The task is to find, among 13 films that contain copper, a crystal whose electron affinity is 4.796 eV to within 0.090 eV. Each candidate is calculated in turn with PBEsol, using the unnamed code.

Before starting, we gather the band gap of each candidate from earlier calculations in the following table.

```
candidate          crystal structure    film  band gap (eV)
Cu2O(111)                      Pn-3m   4.9 Å           0.78
CuBiS2(100)                     Pnma  12.3 Å           0.34
CuCl(110)                zinc blende  11.2 Å           1.54
ScGaCu2O4(11-20)               P-3m1   6.2 Å           1.06
Cu2SiS3(100)                  Cmc2_1   5.4 Å           1.32
Sr2ZnCu2S2O2(100)             I4/mmm   4.0 Å           0.20
AlInCu2O4(10-10)               P-3m1   8.0 Å           0.46
Al2CuAsSe2(100)                I-4m2   3.9 Å           0.90
V2CuO6(100)                      P-1   3.5 Å           0.46
CaCu2O3(100)                    Pmmn   4.1 Å           0.29
CuAgI2(11-20)                   P3m1   4.3 Å           2.12
CaCu2S2(11-20)                 P-3m1   3.8 Å           1.52
Cu2GeTeS2(100)                  Imm2   7.8 Å           0.19
```

Since earlier results for films that contain copper show that those with a larger band gap mostly have a smaller electron affinity, we let the band gap guide our choice. We start with Al2CuAsSe2(100), whose electron affinity comes out as 4.038 eV. Too low. A crystal with a smaller band gap should bring us closer, so we try AlInCu2O4(10-10) with 0.46 eV, which gives 4.465 eV. The result lies below the target. Following the rule of thumb, we pick a crystal whose band gap is smaller, namely CaCu2O3(100) (0.29 eV), and obtain 4.499 eV. That falls short of the target, so we move to Cu2GeTeS2(100), which has a smaller band gap of 0.19 eV. The calculation gives 4.801 eV. With this result the search is over, because this crystal is the one being sought.